The aim was to find the share of In replaced by Al at which the Debye temperature of In4SbAs2P (Pmm2) reached 210.8 K, within 7.0 K. Calculations with MACE-MPA-0 in MACE 0.3.16 were used to answer this. Runs were possible only at the following settings: 0, 25, 50, 75 and 100 %.

Starting at 75 %, the calculated value was 304.3 K. As the value exceeded the target and one run could not show the direction, a second run was made at 100 %. It returned 356.6 K. A linear estimate from the last two runs put the target at about 30 %, so the next run was made at the nearest available setting, 25 %. It gave 237.4 K. The last two runs, joined by a straight line, pointed to about 8 %. At 0 %, the closest available setting, the result was 210.3 K. This value was accepted as within the tolerance, which ended the search.

The complete set of runs, in the order they were submitted, is given in the table that follows.

```
share replaced (%)  elastic Debye temperature (K)
75                                          304.3
100                                         356.6
25                                          237.4
0                                           210.3
```